## Finding the biaxial strain in the (001) plane that gives ScTaMo2 (P2/m) a chosen mean nearest-neighbour distance

We look for the biaxial strain in the (001) plane at which the mean nearest-neighbour distance of ScTaMo2 (P2/m) reaches 2.71 Å, within 0.01 Å, using PET-OMAD-S in UPET 0.3.1. The available settings are -2, -1, 0, +1 and +2 %, and runs are limited to these.

At 0 %, the first result is 2.74 Å.

The value so far is too high. Since stretching a crystal usually moves its atoms apart, the next run uses -2 %, which gives 2.71 Å.

Since this falls within the tolerance, no further run is needed.